Using PBEsol in GPAW 26.7.0, I calculate the work function of 15 films with (11-20) faces that contain carbon one by one until one comes to 4.237 eV, within 0.050 eV.

Here is the mean nearest-neighbour distance of each candidate, as known from previous calculations.

```json
[
  {"candidate": "MoSiC2(11-20)", "crystal structure": "P6_3mc", "film": "7.7 Å", "mean nearest-neighbour distance (Å)": 1.8877},
  {"candidate": "Si2C(11-20)", "crystal structure": "P3m1", "film": "4.8 Å", "mean nearest-neighbour distance (Å)": 1.9298},
  {"candidate": "WMoC(11-20)", "crystal structure": "P3m1", "film": "7.6 Å", "mean nearest-neighbour distance (Å)": 2.0591},
  {"candidate": "ZrHfC2(11-20)", "crystal structure": "R-3m", "film": "4.9 Å", "mean nearest-neighbour distance (Å)": 2.2582},
  {"candidate": "WSiC2(11-20)", "crystal structure": "P3m1", "film": "4.6 Å", "mean nearest-neighbour distance (Å)": 1.8671},
  {"candidate": "HfC(11-20)", "crystal structure": "P6_3mc", "film": "3.8 Å", "mean nearest-neighbour distance (Å)": 2.1369},
  {"candidate": "ZrTaC2(11-20)", "crystal structure": "R-3m", "film": "4.8 Å", "mean nearest-neighbour distance (Å)": 2.1778},
  {"candidate": "Si3Ge3C2(11-20)", "crystal structure": "P3m1", "film": "6.7 Å", "mean nearest-neighbour distance (Å)": 2.0381},
  {"candidate": "TaSiC2(11-20)", "crystal structure": "P6_3mc", "film": "8.0 Å", "mean nearest-neighbour distance (Å)": 1.9067},
  {"candidate": "Si4Ge2SnC3(11-20)", "crystal structure": "P3m1", "film": "6.9 Å", "mean nearest-neighbour distance (Å)": 1.9807},
  {"candidate": "Ta2C(11-20)", "crystal structure": "CdI2 type", "film": "7.7 Å", "mean nearest-neighbour distance (Å)": 2.1195},
  {"candidate": "Mo5Si2C3(11-20)", "crystal structure": "–", "film": "7 Å, Si at the surface", "mean nearest-neighbour distance (Å)": 2.2351},
  {"candidate": "TiNb4AlC2(11-20)", "crystal structure": "P-6m2", "film": "7.7 Å", "mean nearest-neighbour distance (Å)": 2.2774},
  {"candidate": "TiNbC2(11-20)", "crystal structure": "R-3m", "film": "7.7 Å", "mean nearest-neighbour distance (Å)": 2.1089},
  {"candidate": "TaNbC(11-20)", "crystal structure": "P3m1", "film": "6.2 Å", "mean nearest-neighbour distance (Å)": 2.1029}
]
```

Earlier results for films with (11-20) faces that contain carbon show that those with a larger mean nearest-neighbour distance mostly have a smaller work function. I use this to choose the next candidate.

For WSiC2(11-20), the first candidate, I get a work function of 4.489 eV. This is too high, so I take a crystal with a larger mean nearest-neighbour distance next: Si2C(11-20), whose mean nearest-neighbour distance is 1.9298 Å. It gives 5.152 eV. This does not follow the rule of thumb: the result for Si2C(11-20) is further from the target. So mean nearest-neighbour distance is not everything, and the search goes on. Since the value is too high, I move to ZrTaC2(11-20), whose mean nearest-neighbour distance is larger at 2.1778 Å. The result is 3.825 eV. The last two results, joined by a straight line, point to a mean nearest-neighbour distance of about 2.1008 Å. I pick TaNbC(11-20), the nearest remaining candidate with 2.1029 Å, which gives 3.560 eV. The rule of thumb fails for TaNbC(11-20), whose result moved away from the target. Clearly mean nearest-neighbour distance does not decide everything. I continue. Since the value is too low, I move to Si3Ge3C2(11-20), whose mean nearest-neighbour distance is smaller at 2.0381 Å. The result is 4.430 eV. From a linear estimate through the last two results, I expect the target near a mean nearest-neighbour distance of 2.0525 Å. The closest remaining candidate is WMoC(11-20), at 2.0591 Å. It yields 4.214 eV. It matches the target of 4.237 eV within the tolerance, so this is the crystal I was looking for.